The search seeks, among 9 films with (110) faces, one with an ionisation energy of 5.0 eV to within 0.2 eV, calculating each candidate in turn with PBE in CP2K 2026.2.

Earlier calculations provide the mean nearest-neighbour distance for every candidate, as shown below.

```
candidate     crystal structure                    film  mean nearest-neighbour distance (Å)
YPbPSe(110)              P4/mmm                  11.8 Å                                 2.84
AgInTe2(110)              I-42d                   4.5 Å                                 2.76
LiAgCl2(110)                  –  7 Å, Ag at the surface                                 2.54
LaTaO4(110)                C2/m                   7.7 Å                                 1.98
TiSnS4(110)                Imma                   5.1 Å                                 2.38
HfC(110)            zinc blende                  14.3 Å                                 2.14
MgO(110)              rock salt                   6.0 Å                                 2.04
TiO2(110)              P4_2/mnm                  16.2 Å                                 1.91
SiO2(110)                rutile                   9.0 Å                                 1.75
```

For films with (110) faces, earlier results indicate that the ionisation energy mostly falls as the mean nearest-neighbour distance rises: a larger mean nearest-neighbour distance usually means a lower ionisation energy. This informs the selection.

Starting with TiSnS4(110), the result is 6.1 eV. To lower the result, AgInTe2(110), with a larger mean nearest-neighbour distance of 2.76 Å, is calculated next: 5.4 eV. Too high, so the search turns to a larger mean nearest-neighbour distance, choosing YPbPSe(110) (2.84 Å), which gives 3.5 eV. The results so far and the search rule place the sought crystal at a mean nearest-neighbour distance between 2.76 Å and 2.84 Å, but none of the remaining candidates falls in this range. The closest result, 5.4 eV, was obtained for AgInTe2(110).